The task is to find the biaxial strain in the (001) plane at which PtS (P4_2/mmc) has a band gap of 0.651 eV, within 0.010 eV. I use r2SCAN in VASP for the calculations. I can only run the calculations at -4.5, -3, -1.5 and 0 %, so the answer must be picked from these settings.

My first run, at 0 %, gives 0.694 eV.

Because the first setting was already the last one available in its direction, a value that is too high leaves me with one side to search. I pick −1.5 % and obtain 0.650 eV.

This is within the tolerance of the target, so I stop here after two runs.